In this section, the biaxial strain in the (001) plane was sought at which the strain normal to the plane of Sr2TiRuO6 (P4/mmm) reached 1.76 % to within 0.20 %. The runs were made with optB88-vdW in SIESTA. Only the settings -3, -1.5, +1.5 and +3 % were open to calculation.

The value obtained in the first run, at −1.5 %, was 1.08 %.
So far the result had been too low. It is known that a crystal that is stretched in a plane usually gets thinner across it. The search therefore moved to −3 %, and this gave 2.21 %.
The search ended without success. Between the neighbouring settings −3 % and −1.5 % the result crossed the target of 1.76 %, but both values lay outside the tolerance. The nearer of the two was −3 %, at 2.21 %, and a straight line between them gave about −2.4 % for the target.